Calculations with the unnamed plane-wave code, using PBEsol, are performed candidate by candidate in order to find which of 9 titanium-doped crystals that contain oxygen has a change in volume per atom of −1.125 %, within 0.090 %.

Previous calculations provide the distance to the site's neighbours for all of the candidates. These values are given below.

| candidate | crystal structure | defect | mean distance to neighbours (Å) |
|---|---|---|---|
| Al4Bi2O9 | Pbam | Ti-doped, cell of 30 atoms | 1.97 |
| TaAgO3 | R-3c | Ti-doped, cell of 40 atoms | 1.98 |
| SrBi2O6 | P-31m | Ti-doped, cell of 27 atoms | 1.97 |
| YVO4 | I4_1/a | Ti-doped, cell of 24 atoms | 1.83 |
| Na3VO4 | I-42m | Ti-doped, cell of 32 atoms | 1.81 |
| VO2 | P4_2/mnm | Ti-doped, cell of 24 atoms | 1.95 |
| BiVO4 | I4_1/a | Ti-doped, cell of 24 atoms | 1.84 |
| ZnWO4 | P2/c | Ti-doped, cell of 24 atoms | 1.98 |
| Hf2CO | R-3m | Ti-doped, cell of 28 atoms | 2.26 |

The choice is guided by earlier results for titanium-doped crystals that contain oxygen, in which the change in volume per atom is mostly smaller where the distance to the site's neighbours is larger.

We begin with Ti-doped VO2, which gives 0.991 %. This is too high, so a crystal with a larger distance to the site's neighbours is taken next: Ti-doped Hf2CO, whose distance to the site's neighbours is 2.26 Å. It gives −1.094 %. This is the crystal that was looked for, and no further candidates need be examined.